The aim is to find which of 12 crystals of space group I-4m2 that contain ruthenium has a minimum optical phonon frequency of 70.27 cm⁻¹, to within 2.00 cm⁻¹. The minimum optical phonon frequency is calculated for one candidate at a time with PET-OMat-S in UPET.

Earlier calculations give the following values of bulk modulus for the candidates.

| candidate | bulk modulus (GPa) |
|---|---|
| HfNiRuSi2 | 186 |
| HfPdRuSi2 | 181 |
| ZrPdRuSi2 | 174 |
| TiAgRu2 | 196 |
| NbGa2Ru | 161 |
| HfPtRuSi2 | 197 |
| Ti2Ru2CN | 200 |
| ZrPtRuSi2 | 186 |
| ZrCoRuSi2 | 177 |
| CoRuB2 | 268 |
| TiPtRuSi2 | 182 |
| CeFeRuP2 | 124 |

Previous results show a tendency, within crystals of space group I-4m2 that contain ruthenium, for a higher bulk modulus to go with a lower minimum optical phonon frequency. This informs the order in which candidates are examined.

The search starts with ZrPtRuSi2, which gives 87.23 cm⁻¹. With the value above the target, a candidate with a higher bulk modulus is needed, and HfPtRuSi2 (197 GPa) gives 66.73 cm⁻¹. A straight line through the two most recent results gives an estimated bulk modulus of 195 GPa for the target. TiAgRu2, whose bulk modulus of 196 GPa is the nearest available, gives 69.43 cm⁻¹. This crystal is therefore the one being looked for.